Calculations with r2SCAN+rVV10 in VASP are used, one candidate at a time, to find which of 11 crystals that contain gallium reaches a band gap of 0.91 eV, allowing 0.10 eV. The crystal structures used here had been relaxed beforehand with PBEsol. For each candidate, the table gives the mean atomic mass, which is known in advance.

| candidate | structure | mean atomic mass (u) |
|---|---|---|
| AlGaIn2N4 | P3m1 | 47.8 |
| Ga3InN4 | Cm | 47.5 |
| Sc3GaPb | Pm-3m | 82.4 |
| Sc3AlGaN5 | Cm | 30.2 |
| NbGaO4 | I-4m2 | 37.8 |
| Al2GaIn2N5 | Cm | 42.3 |
| Al2GaInN4 | P-42m | 36.8 |
| ScGa3O6 | R3 | 35.0 |
| Li2AlGa2Ge | P1 | 42.2 |
| AlGa2N3 | P6_3mc | 34.7 |
| Ca2TaGaN4 | P4mm | 48.4 |

Earlier results for crystals that contain gallium show that those with a higher mean atomic mass mostly have a smaller band gap, and this guides the choice of candidates.

1. Starting with ScGa3O6, the calculation gives 4.01 eV.
2. To bring the result down, a crystal with a higher mean atomic mass is needed, and Sc3GaPb, with a mean atomic mass of 82.4 u, gives 0.00 eV.
3. That is too low, so a crystal with a lower mean atomic mass is chosen next: AlGaIn2N4, whose mean atomic mass is 47.8 u. It gives 0.98 eV.

The value is close enough to the target of 0.91 eV, so the search ends with this crystal.